Calculations with PBE in VASP 6.6.1 serve to locate the pressure at which HfNiSi2 (Pmma) reaches a lattice parameter a of 7.1385 Å, within 0.0030 Å. The available settings were limited to 0, 3, 6 and 12 GPa.

The first run, at 0 GPa, gives 7.1480 Å.

With the value too high, the choice of the next setting follows from the fact that pressure usually shortens the lattice parameters. It is 3 GPa, with a result of 7.1323 Å. No available setting reaches the target of 7.1385 Å within the tolerance. It lies between the results for the neighbouring settings 0 GPa and 3 GPa, but neither comes close enough. The closest is 3 GPa, with 7.1323 Å, and a straight line between the two results reaches 7.1385 Å at about 1.8 GPa.